At which biaxial strain in the (0001) plane does the density of NiRu (R-3m) equal 10.523 g/cm³, within 0.020 g/cm³? Calculations with PET-OMat-S in UPET 0.3.1 settle it. The search is limited to -1.6, -0.8, 0, +0.8 and +1.6 %. Runs cannot be made at any other setting.

A first calculation at -0.8 % gives 10.764 g/cm³.

So far the result is too high. Since stretching a crystal usually lowers its density, the search moves to +0.8 %. That run gives 10.526 g/cm³. This lies within the tolerance. The search took two runs.